The aim here is to find the thickness of a film with (001) faces at which the work function of NiAs2 (Pnnm) reaches 5.314 eV, within 0.020 eV. This is done with calculations using r2SCAN in VASP. No settings other than 3.6, 5.4, 7.1 and 8.9 Å can be used in the calculations.

Starting at 7.1 Å, the calculated value is 4.998 eV. Because the result is too low and the direction is not yet known, a second run is made at 5.4 Å. This gives 5.014 eV. Since the last step was in the right direction but too small, the next run is made at 3.6 Å. The value there is 5.316 eV. With this value inside the tolerance, the search is finished.

To make the steps easier to follow, every run described above is listed in the table below in the order it was made.

```
thickness (Å)  work function (eV)
7.1                         4.998
5.4                         5.014
3.6                         5.316
```